The strain along [0001] under uniaxial stress at which Zr2InC (P6_3/mmc) reaches a given volume per atom

To find the strain along [0001] under uniaxial stress at which Zr2InC (P6_3/mmc) has a volume per atom of 18.09 Å³ (within 0.02 Å³), calculations were run with r2SCAN using GPAW 26.7.0. Within this data set, results can only be looked up at -3, -2, -1 and 0 %.

The first setting tried is 0 %, and the result is 18.32 Å³.

At this point the value is too high. The search continues on the side given by the fact that stretching a crystal usually gives it more volume, which leads to -2 % and a result of 18.10 Å³.

This meets the target of 18.09 Å³ within the tolerance. The search took two runs in total.